The question is at which strain along the line at right angles to a shortest lattice vector under uniaxial stress the minimum direct gap of Sb2TeSe2 (single layer) reaches 0.98 eV, within 0.01 eV. Calculations with PBE in VASP answer it. Calculations are available only at 0, +0.75, +1.5 and +2.25 %, so the answer must be chosen from these settings.

At 0 %, the starting point, the result is 1.07 eV. The opening run, at the outermost setting, returned a value that is too high. The remaining candidates all lie on one side of it, so +0.75 % follows, with a result of 1.04 eV. From a linear estimate based on the last two runs, the target should lie near +2.25 %. The run at +2.25 %, the nearest available setting, gives 0.98 eV. With this result inside the tolerance, the search stops.